Among 9 films with (100) faces, we look for one whose work function equals 4.467 eV, within 0.060 eV, calculating one candidate after another with PBE in SIESTA. For each candidate, earlier calculations supply the mean nearest-neighbour distance, shown in the table that follows.

| candidate | crystal structure | film | mean nearest-neighbour distance (Å) |
|---|---|---|---|
| Ni2SiGe(100) | – | 9 Å, Ge at the surface | 2.35 |
| Li7Sn2(100) | Cmmm | 9.7 Å | 2.74 |
| TiNbO4(100) | Cmmm | 13.2 Å | 1.93 |
| Ni4Si3Ge(100) | – | 10 Å, Ge at the surface | 2.33 |
| SrPd2As2(100) | I4/mmm | 8.9 Å | 2.66 |
| TiTaMo3(100) | – | 13 Å, Ta at the surface | 2.67 |
| Al3Sn(100) | I4/mmm | 8.5 Å | 2.89 |
| SrCu2O3(100) | Cmmm | 6.0 Å | 2.04 |
| Ni4PtSi2Ge(100) | – | 9 Å, Pt at the surface | 2.35 |

The choice follows a trend in earlier results for films with (100) faces: where the mean nearest-neighbour distance is larger, the work function is mostly smaller.

1. The first candidate is SrPd2As2(100), with a work function of 3.694 eV.
2. To bring the result up toward the target, we choose a smaller mean nearest-neighbour distance: Ni4Si3Ge(100) with 2.33 Å, giving 4.482 eV.

With this result, the crystal matches the target, and the search finishes.